Solution: choosing among crystals of space group I4/mmm by longitudinal speed of sound

The task is to find, among 12 crystals of space group I4/mmm, a crystal whose longitudinal speed of sound is 6.508 km/s to within 0.100 km/s. The longitudinal speed of sound is computed with PBEsol in the unnamed code, one crystal after another. Before starting, it helps to collect what earlier calculations tell us about the mean nearest-neighbour distance of each candidate:

| candidate | mean nearest-neighbour distance (Å) |
|---|---|
| Nb2VCN2 | 2.101 |
| Nb8In | 2.811 |
| Ba2Ca3As2O2 | 2.679 |
| YAl4N5 | 1.977 |
| CsAgO | 2.338 |
| V7Ni | 2.513 |
| Ta8Pd | 2.814 |
| Al4Co2AgRu | 2.477 |
| TaPd8 | 2.709 |
| Zr2HfCN2 | 2.278 |
| Al3Fe2 | 2.427 |
| Nb3Cu2 | 2.661 |

For crystals of space group I4/mmm, earlier results suggest a simple rule: a larger mean nearest-neighbour distance usually means a lower longitudinal speed of sound. We let this rule steer the search.

1. For Ta8Pd, the first crystal we calculate, the longitudinal speed of sound is 4.352 km/s.
2. The result is below target, so V7Ni, with a smaller mean nearest-neighbour distance of 2.513 Å, is next. It gives 6.565 km/s.

That makes it the crystal we set out to find.